# Tuning the band gap of WMo3O12 (Pm) by biaxial strain in the (001) plane

Calculations with PBE in CP2K were used to locate the biaxial strain in the (001) plane at which the band gap of WMo3O12 (Pm) came to 1.48 eV, within 0.02 eV. The crystal structures had been relaxed with rev-vdW-DF2 before these calculations. Only the settings -0.75, 0, +0.75 and +1.5 % were available for the calculations.

A first calculation was performed at 0 % and yielded 1.25 eV. With the value below the target and only one run available, the direction was unknown. A second run at +1.5 % gave 1.48 eV. The target of 1.48 eV was thus met within the tolerance, and no further runs were made.